For Ba2HfSe2S2 (I4/mmm), runs with PBEsol in VASP were used to locate the biaxial strain in the (001) plane that gives a volume per atom of 28.3 Å³ ± 0.1 Å³. Calculations are available only at the following settings: -1.2, 0, +1.2 and +2.4 %.

A first calculation at 0 % gives 27.8 Å³. As stretching a crystal usually gives it more volume, and the value obtained so far was too low, the search continued with +1.2 %. The result was 28.3 Å³. With this result the target of 28.3 Å³ is met within the tolerance, and the search ends.